Which of 10 crystals of space group P6/mmm has a density of 14.0 g/cm³, within 0.3 g/cm³? Density is calculated for one candidate at a time with MS2 in VASP. Known values of mean atomic mass for all candidates:

| candidate | mean atomic mass (u) |
|---|---|
| TiB2 | 23.2 |
| Hg | 200.6 |
| NbB2 | 38.2 |
| KAs4ClO6 | 39.2 |
| YHg2 | 163.4 |
| YGa2 | 76.1 |
| LaHg2 | 180.0 |
| KAs4IO6 | 46.8 |
| KAs4BrO6 | 42.9 |
| NbGa2 | 77.5 |

The choice of the next candidate follows a trend seen in earlier results for crystals of space group P6/mmm: a higher mean atomic mass mostly comes with a higher density. For KAs4ClO6, the first candidate, the calculation gives 3.6 g/cm³. Below target. A candidate with a higher mean atomic mass is taken: LaHg2, mean atomic mass = 180.0 u, giving 11.7 g/cm³. Too low. Next candidate with a higher mean atomic mass: Hg (200.6 u), result 13.9 g/cm³. This is the crystal being searched for, and the search ends.